Finding the share of Sc replaced by Al that gives Sc3BiO6 (R3) a chosen Young's modulus

The aim here is to find the share of Sc replaced by Al that gives Sc3BiO6 (R3) a Young's modulus of 178.99 GPa, within 3.00 GPa. All runs use PBEsol, in VASP. Values can be obtained at 0, 33.3, 66.7 and 100 %, but not in between.

The search starts at 100 %. This gives 247.48 GPa. Too high a result at the end of the range leaves only one direction open. The first run gave such a result. The next run therefore uses 66.7 %. It yields 242.53 GPa. This is closer, but still short of the target. The next run goes on to 33.3 %. It gives 199.66 GPa. The value moved toward the target but did not reach it. So the next run is at 0 %, further along. It gives 178.63 GPa. That is within the tolerance, so no further run is needed.